This section looks for the biaxial strain in the (0001) plane that gives Sc2GaN3 (P-3m1) a mean nearest-neighbour distance of 2.1790 Å, within 0.0030 Å. All runs use PET-MAD-S 1.6 in UPET. Calculations are available only at -1.2, 0, +1.2 and +2.4 %.

At 0 %, the first run gives 2.1875 Å.

A result that is too high calls for a change of setting. The change is chosen because stretching a crystal usually moves its atoms apart. -1.2 % is taken next. It yields 2.1736 Å. Settings -1.2 % and 0 % are neighbours. One result lies above 2.1790 Å, the other below it. Both are outside the tolerance. The closer result belongs to -1.2 % and is 2.1736 Å. A linear estimate places the target at about -0.7 %.